One candidate at a time, the density of 12 crystals of space group Pmmn is calculated with MACE-MPA-0 in MACE until one lies within 0.300 g/cm³ of 4.954 g/cm³. Known in advance, the mean atomic mass of the candidates is shown below.

```
candidate  mean atomic mass (u)
TiNi2Ge                    59.5
SiGeSn2O8                  38.8
InSb                      118.3
WSiGe                      94.9
OsB2                       70.6
Au3Pd3Ir4                 167.9
AlCo                       43.0
Gd4BiSbO4                 102.4
ZrHfN2                     74.4
ScTiN2                     30.2
Hf2SiC                     99.3
Sr2CaWO6                   49.5
```

Guiding the choice is a trend seen in earlier results for crystals of space group Pmmn, where a higher mean atomic mass mostly goes with a higher density.

1. A first calculation, for Sr2CaWO6, yields a density of 5.512 g/cm³.
2. This is too high, so a crystal with a lower mean atomic mass is next: AlCo, with 43.0 u. It gives 5.787 g/cm³.
3. This does not follow the rule of thumb: AlCo lies further from the target than before, so more than the mean atomic mass is involved. The search continues. Since the result is above the target, the next candidate has a lower mean atomic mass. The choice is ScTiN2 (30.2 u), which gives 4.812 g/cm³.

Its value matches the target of 4.954 g/cm³ within the tolerance, so the search ends here.